We want the biaxial strain in the (001) plane that brings the band gap of RbLiTa2O6 (Amm2) to 2.565 eV. A deviation of up to 0.007 eV is accepted. The runs use PBE, in VASP. We can only run the calculations at -3, -2, -1 and 0 %.

At -2 %, the starting point, the value is 2.604 eV. That is too high. One run cannot show which way to go, so we try a second setting, at -3 %. It gives 2.653 eV. A straight line through the last two runs reaches the target at about -1.2 %. The nearest setting available is -1 %. It gives 2.560 eV. The target is met, so the search finishes.